This brief seeks the pressure that brings the mean nearest-neighbour distance of ZnGaS2Cl (P2/m) to 2.3714 Å within 0.0020 Å, using PBE in GPAW. The available settings are limited to 0, 1.5, 3 and 4.5 GPa.

At 0 GPa, the first result is 2.4089 Å. With the result too high and given that pressure usually brings the atoms closer together, the search moves to 3 GPa: 2.3818 Å. A straight line through the last two runs reaches the target at about 4.2 GPa. The nearest available setting is 4.5 GPa, which gives 2.3706 Å. The result is close enough to the target, and no further runs are needed.

The table below gives every run, in chronological order.

\begin{tabular}{lr}
\hline
pressure (GPa) & mean nearest-neighbour distance (Å) \\
\hline
0 & 2.4089 \\
3 & 2.3818 \\
4.5 & 2.3706 \\
\hline
\end{tabular}